Among 13 crystals that contain phosphorus, we look for one with an effective hole mass of 0.07 mₑ, within 0.01 mₑ, calculating the effective hole mass with PBEsol+D3(BJ) in GPAW for one candidate at a time. Before the calculations reported here, each structure was relaxed with PBEsol.

The following table collects the band gap for each candidate, as obtained in earlier calculations.

```
candidate	structure	band gap (eV)
AlP	zinc blende	1.48
AlInAsP	Pmm2	1.05
AlGa2In2P5	Cm	1.41
B2SbP	P-4m2	0.49
Ga2InAsP2	Imm2	0.72
Ga8SbAs6P	Pmm2	0.37
B4SbP3	P-43m	0.80
Ca2PI	R-3m	1.48
Al3Ga3SbAs3P2	Cm	1.04
AlGa2In2As3P2	Cm	0.62
Al2GaAs2P	P3m1	1.17
Al3GaAsP3	Cm	1.32
SrZn2P2	P-3m1	0.72
```

Earlier work on crystals that contain phosphorus shows that their band gap and effective hole mass mostly rise together: a larger band gap tends to mean a larger effective hole mass. This informs our choice. First in line is AlGa2In2P5. Its effective hole mass is 0.22 mₑ. This is too high, so we turn to a crystal with a smaller band gap: Al3Ga3SbAs3P2, whose band gap is 1.04 eV. It gives 0.21 mₑ. Being above the target, this calls for a candidate with a smaller band gap. AlGa2In2As3P2, at 0.62 eV, gives 0.12 mₑ. A straight line through the last two results puts the target at a band gap of about 0.39 eV. Of the candidates left, Ga8SbAs6P comes nearest, with 0.37 eV, and it gives 0.07 mₑ. This meets the target of 0.07 mₑ within the tolerance, so the search ends with this crystal.